Screening crystals that contain niobium for a target formation energy

To find which of 9 crystals that contain niobium has a formation energy of -2.92 eV/atom within 0.10 eV/atom, I calculated the formation energy for one candidate at a time with SevenNet-l3i5 in SevenNet. From earlier calculations we already know the mean nearest-neighbour distance of each candidate:

```
candidate	structure	mean nearest-neighbour distance (Å)
HfTa2Nb2N5	I4mm	2.20
HfNbO4	I-4m2	2.06
Nb2CN	P-6m2	2.23
Ca2NbRuO6	I4/m	2.10
Sr3Nb2SnO9	P4/mmm	2.22
Ti2NbN3	Immm	2.13
Nb7WCN5	Amm2	2.18
NbMnCo3Cu3	P-4m2	2.54
TaNbPC	P-6m2	2.32
```

Earlier results for crystals that contain niobium show that those with a larger mean nearest-neighbour distance mostly have a higher formation energy. That is a useful guide when choosing the next candidate. For Ca2NbRuO6, the first one tried, the formation energy is -2.32 eV/atom. Too high. A smaller mean nearest-neighbour distance should help, so HfNbO4 is next, with a mean nearest-neighbour distance of 2.06 Å, and it gives -2.93 eV/atom. So this crystal is the one, found after two runs.